Here we have 12 tin-doped crystals, and we look for one with a substitution energy of 2.66 eV, within 0.30 eV. The substitution energy is calculated for one candidate at a time with PBE in VASP 6.6.1. Earlier calculations give us the change in volume per atom of every candidate, listed here:

\begin{tabular}{lrrr}
\hline
candidate & crystal structure & defect & change in volume (\%) \\
\hline
ZrAs & P6\_3/mmc & Sn-doped, cell of 32 atoms & 1.2 \\
Fe2BiSbO6 & R3 & Sn-doped, cell of 40 atoms & 3.2 \\
CrH2 & fluorite & Sn-doped, cell of 24 atoms & 22.8 \\
Ag5Pb2O6 & P-31m & Sn-doped, cell of 26 atoms & -1.8 \\
Ti5CN4 & I4/m & Sn-doped, cell of 30 atoms & 2.4 \\
Ga4PN3 & P3m1 & Sn-doped, cell of 32 atoms & 1.8 \\
K2NaInP2 & C2/c & Sn-doped, cell of 24 atoms & 1.2 \\
Zr3HfO8 & Amm2 & Sn-doped, cell of 24 atoms & 0.3 \\
Rb2Sc2Bi2S & I4/mmm & Sn-doped, cell of 35 atoms & 0.3 \\
CuSbS2 & Pnma & Sn-doped, cell of 32 atoms & 0.3 \\
Nb & bcc & Sn-doped, cell of 32 atoms & 0.4 \\
AlGa2In2Sb5 & Cm & Sn-doped, cell of 30 atoms & 0.9 \\
\hline
\end{tabular}

Here is a helpful pattern from earlier results: among tin-doped crystals, the change in volume per atom and the substitution energy mostly rise together. So we let the change in volume per atom guide our choice.

First we calculate Sn-doped CuSbS2 and get a substitution energy of -0.18 eV.

The value is below the target. We move to a larger change in volume per atom and pick Sn-doped Fe2BiSbO6, with 3.2 %, which gives -0.16 eV.

To bring the value up, we go to a crystal with a larger change in volume per atom: Sn-doped CrH2, at 22.8 %. This gives 2.72 eV.

That is the crystal we wanted. The search ends here.